The aim is the biaxial strain in the (0001) plane at which PdTe2 (CdI2 type) has a minimum optical phonon frequency of 66.5 cm⁻¹ (tolerance 0.8 cm⁻¹). Runs were done with MACE-MPA-0 in MACE 0.3.16. The setting can only take the values -2, -1, 0, +1 and +2 %.

The initial calculation at 0 % gives 63.9 cm⁻¹. Below the target, and one run cannot tell which way to move. At +2 %: 54.2 cm⁻¹. A straight line through the last two runs hits the target at about −0.5 %. The nearest available setting is −1 %, which gives 67.9 cm⁻¹. No setting hits the target. −1 % and 0 % are neighbours and bracket 66.5 cm⁻¹, but neither result is within the tolerance. The closest is −1 %, at 67.9 cm⁻¹. Linear interpolation between the two puts the target at about −0.6 %.

For reference, here are the runs in the sequence they were done.

```json
[
  {"strain (%)": 0, "min. optical phonon at Γ (cm⁻¹)": 63.9},
  {"strain (%)": 2, "min. optical phonon at Γ (cm⁻¹)": 54.2},
  {"strain (%)": -1, "min. optical phonon at Γ (cm⁻¹)": 67.9}
]
```